The goal is the strain along [0001] under uniaxial stress at which Al5GaN6 (P3m1) has a uniaxial stress of -3.60 GPa, to within 0.80 GPa. Runs use PET-MAD-S 1.6 in UPET 0.3.1. Only the settings -2.4, -1.2, +1.2 and +2.4 % are available for runs.

The search begins at -2.4 %, with a result of -7.46 GPa. So far the result is too low. It is known that more stretching needs more tensile stress, so +1.2 % is the next setting to try. It gives 4.00 GPa. A straight line through the two latest runs hits the target near -1.2 %, so the next run is at -1.2 %. It gives -3.81 GPa. This meets the target of -3.60 GPa within tolerance, and the search ends after three runs in total.

All runs from this page are collected below in the order they were carried out.

| strain (%) | uniaxial stress (GPa) |
|---|---|
| -2.4 | -7.46 |
| 1.2 | 4.00 |
| -1.2 | -3.81 |